**Searching among crystals of two elements for a given effective electron mass**

Among 9 crystals of two elements, the aim is to find one whose effective electron mass is 0.825 mₑ, within 0.030 mₑ. Each candidate is calculated in turn with HLE17 using VASP. The crystal structures had been relaxed with HSE06+D3 before these calculations.

The following values of band gap come from earlier calculations on the candidates.

```
candidate,band gap (eV)
HgF (I4/mmm),1.901
Bi2Te3 (R-3m),0.788
CO2 (Pa-3),8.456
HgI (I4/mmm),1.990
HfSe2 (CdI2 type),0.858
HgBr (I4/mmm),2.482
HgCl (I4/mmm),2.960
GaSe (R3m),1.502
Bi2Te3 (R3m),0.712
```

The choice is guided by a trend seen in earlier results for crystals of two elements: those with a larger band gap mostly show a larger effective electron mass. First, GaSe is calculated. Its effective electron mass is 0.182 mₑ. Since the value is too low, the search turns to a larger band gap, choosing CO2 (8.456 eV). It gives 0.828 mₑ. With this result the target is met, and the search among the crystals is complete.